## Crystals of two elements: selection by minimum direct gap

Target: a minimum direct gap of 2.7 eV, within 0.1 eV, among 12 crystals of two elements. Each candidate is calculated separately with mBJ in VASP 6.6.1. All structures had been relaxed with HSE06 before these calculations.

Each candidate is listed with its mean atomic mass, which is already known.

| candidate | mean atomic mass (u) |
|---|---|
| GeSe2 (I-42d) | 76.86 |
| ZrO2 (Pca2_1) | 41.07 |
| GeS2 (I-42d) | 45.58 |
| CdS (wurtzite) | 72.23 |
| ZrO2 (P2_1/c) | 41.07 |
| SiC (P3m1) | 20.05 |
| In2O3 (R-3c) | 55.53 |
| ZrO2 (rutile) | 41.07 |
| SiC (R3m) | 20.05 |
| SiC (zinc blende) | 20.05 |
| MgS (P3m1) | 28.18 |
| Ga4C3 (R-3m) | 44.99 |

The selection uses a trend seen in earlier results for crystals of two elements: a higher mean atomic mass mostly comes with a smaller minimum direct gap.

1. First, MgS is calculated, giving 5.1 eV.
2. The value is above the target. The next candidate, GeSe2, has a higher mean atomic mass (76.86 u) and gives 2.7 eV.

With a deviation from 2.7 eV inside the tolerance, this crystal is the one sought.